Calculations with PBE in CP2K are used to find the biaxial strain in the (010) plane at which the maximum atomic spin moment of KTiTeO (Pmm2) equals 1.383 μB to within 0.004 μB. Runs can only be made at the following settings: -2, -1, 0, +1 and +2 %.

Starting at 0 %, the result is 1.333 μB. Too low. With one point the trend is unknown, so -1 % is tried next, giving 1.356 μB. Fitting a straight line to the last two results puts the target near -2.2 %. A run at -2 %, the nearest available setting, yields 1.381 μB. That meets the target of 1.383 μB within the set tolerance, so no further runs are needed.

The runs described above are listed below in the order in which they were carried out.

<table>
<tr><th>strain (%)</th><th>max. spin moment of an atom (μB)</th></tr>
<tr><td>0</td><td>1.333</td></tr>
<tr><td>-1</td><td>1.356</td></tr>
<tr><td>-2</td><td>1.381</td></tr>
</table>